**A target band gap among crystals that contain arsenic**

Which of these 15 crystals that contain arsenic reaches a band gap of 1.3 eV, within 0.1 eV? We find out by running LDA in GPAW 26.7.0 on one candidate after another. For the structures, we relied on a prior relaxation with r2SCAN.

For each candidate we already know the mean atomic mass, shown in the table below.

```
candidate            mean atomic mass (u)
Ga5As3P2 (Imm2)                      63.5
AlGa2In2AsP4 (Cm)                    59.5
SrPd2As2 (I4/mmm)                    90.1
Al6AsN5 (P31m)                       25.6
AlGa5Sb4As2 (Cm)                     84.4
Al6AsP5 (C222)                       32.6
Ga5As4P (Imm2)                       67.9
Al3Sb2As (Cmcm)                      66.6
Al8Sb6AsP (Amm2)                     65.8
Ga2AsN (Cm)                          57.1
Sc3AgAs2Te2 (P-4m2)                  81.0
Al4Sb3As (Amm2)                      68.5
ZnCdSn2As4 (I-4)                     89.4
NaSn2As2 (R-3m)                      82.1
Al4In2Sb3As3 (Cm)                    77.3
```

Among crystals that contain arsenic, a higher mean atomic mass mostly goes with a smaller band gap, according to earlier results. That helps us pick the next candidate.

Starting with Al4Sb3As, we get 0.4 eV.

That is too low, so next we take a crystal with a lower mean atomic mass: AlGa2In2AsP4, whose mean atomic mass is 59.5 u. It gives 0.9 eV.

Drawing a straight line through the two latest results, we expect the target near a mean atomic mass of 52.3 u. We take Ga2AsN (57.1 u) and get 0.0 eV.

The result for Ga2AsN moved away from the target, against the rule of thumb, so the mean atomic mass is not all that counts. We carry on with the search. Since the result is below the target, we pick Al6AsN5, with a lower mean atomic mass of 25.6 u. Result: 2.9 eV.

The value is too high. Going to a higher mean atomic mass, the next candidate is Al6AsP5 at 32.6 u, giving 1.3 eV.

This crystal meets the target, and we stop after five runs.